Runs with Tersoff in LAMMPS are used to find the biaxial strain in the (0001) plane at which SiGe (P6_3mc) reaches a volume per atom of 20.509 Å³. A deviation of up to 0.090 Å³ is accepted. The runs are limited to -4.5, -3, -1.5 and 0 %.

First run: at -3 %, the value is 20.320 Å³.

So far the result is too low. Since stretching a crystal usually gives it more volume, the next run uses 0 %. The result is 21.270 Å³.

Since the target falls between the results at -3 % and 0 %, -1.5 % comes next. There the value is 20.783 Å³.

No setting meets the target. The results for the neighbours -3 % and -1.5 % bracket 20.509 Å³, but both miss the tolerance. The nearest is -3 %, at 20.320 Å³. Linear interpolation puts the target near -2.4 %.